## RbBSe3 (P2_1/c): finding the share of Se replaced by S that gives the wanted formation energy

We look for the share of Se replaced by S at which the formation energy of RbBSe3 (P2_1/c) reaches −0.6651 eV/atom, within 0.0100 eV/atom, and answer this with r2SCAN calculations in GPAW 26.7.0. At present the workflow accepts just the settings 0, 25, 58.3, 83.3 and 100 %.

We start at 25 % and get −0.7196 eV/atom. This is too low, and one run does not show which way to go, so we make a second run at 58.3 %. It gives −0.7945 eV/atom. The last two runs define a straight line that meets the target at roughly 1 %. We take 0 %, the nearest available setting, and obtain −0.6706 eV/atom. We meet the target of −0.6651 eV/atom at 0 %, with −0.6706 eV/atom. This takes three runs altogether.